At which pressure does the lattice parameter b of BaSrPdO3 (Imm2) reach 4.01 Å, within 0.01 Å? This section answers the question with MACE-MPA-0 calculations in MACE 0.3.16. Calculations are available only at 0, 3, 6 and 12 GPa.

The initial run is made at 0 GPa and gives 4.12 Å. It is known that pressure usually shortens the lattice parameters. Given a result that is too high, the search continued with 6 GPa, which gave 4.05 Å.

A linear estimate from the last two runs places the target near 9.4 GPa. The closest setting that can be used is 12 GPa, and it yields 4.01 Å. The value falls within the tolerance, which ends the search after three runs.